The task was to find the biaxial strain in the (0001) plane at which the minimum direct gap of SrCa2F6 (P-3m1) reached 7.51 eV, within 0.01 eV. This was determined with PBE+D3(BJ) calculations in VASP 6.6.1. The structures were not relaxed in these runs. They had been relaxed earlier with PBEsol. The available runs covered -3.6, -2.4, -1.2 and 0 %, and nothing in between or beyond.

The starting point was 0 %. The result was 7.37 eV. The search started from an end setting, where the value was found to be too low. This left settings on one side only. -2.4 % followed and yielded 7.51 eV. This was within the tolerance, and the search ended after two runs.